This search covers 11 crystals that contain selenium. The goal is a density of 7.2 g/cm³ within 0.1 g/cm³, and candidates are calculated one after another using MACE-MPA-0 in MACE. For each candidate the mean atomic mass is known in advance. The values are as follows.

```
candidate,structure,mean atomic mass (u)
Ni2SeS,P-6m2,57
In2Se2S,P-6m2,84
HgSe2,Pa-3,120
Cd3Hg3SeS5,P3m1,98
MgPbSeS,R3m,86
Pb4Te2SeS,P4/mmm,149
MgSeO,R3m,40
NaMgAlSe3,C2/c,52
CaCu2SnSe4,I-42m,75
Zn2CdSe3,P3m1,80
MgCd2Te2Se,P3m1,97
```

Among crystals that contain selenium, a higher mean atomic mass has mostly gone with a higher density in earlier results, and this guides which candidate to try next.

First up is MgSeO, with a calculated density of 4.0 g/cm³.

That is below the target, so the next candidate should have a higher mean atomic mass: HgSe2, whose mean atomic mass is 120 u. It gives 7.4 g/cm³.

Too high. We move to a crystal with a lower mean atomic mass, namely MgCd2Te2Se (97 u), which gives 4.8 g/cm³.

Since the value is too low, the next choice is Cd3Hg3SeS5, whose mean atomic mass of 98 u is higher. It yields 6.0 g/cm³.

Based on the results so far and the rule used to guide the search, the crystal we want should have a mean atomic mass between 98 u and 120 u. None of the remaining untried candidates falls in that range. The closest result was that of HgSe2, at 7.4 g/cm³.